Among 13 crystals of space group R-3m, I searched for one whose elastic constant C33 is 314.28 GPa to within 10.00 GPa. Each candidate was calculated separately with PET-OMat-S in UPET 0.3.1. I start from the mean nearest-neighbour distance of the candidates, which earlier calculations have already determined. The values are listed below.

| candidate | mean nearest-neighbour distance (Å) |
|---|---|
| Ti2Al3 | 2.833 |
| Ga2AsP | 2.601 |
| Cu6Pt | 2.551 |
| Co2Ni2Pd | 2.478 |
| GaAuS2 | 2.345 |
| InAlN2 | 2.155 |
| KLi6Sc | 3.003 |
| MgPtO2 | 2.191 |
| Fe4Ni3 | 2.501 |
| AuAsO2 | 2.096 |
| Sc2SeS | 2.626 |
| ZnPb3S4 | 2.854 |
| Hf5GeN8 | 2.093 |

For crystals of space group R-3m, earlier results show that a larger mean nearest-neighbour distance mostly goes with a lower elastic constant C33, and I choose the next candidate on that basis.

My first calculation was for AuAsO2. It gave 270.29 GPa. To bring the value up, I picked Hf5GeN8, with a smaller mean nearest-neighbour distance (2.093 Å), and got 313.29 GPa. That matches the target of 314.28 GPa within the tolerance, so this is the crystal I was after.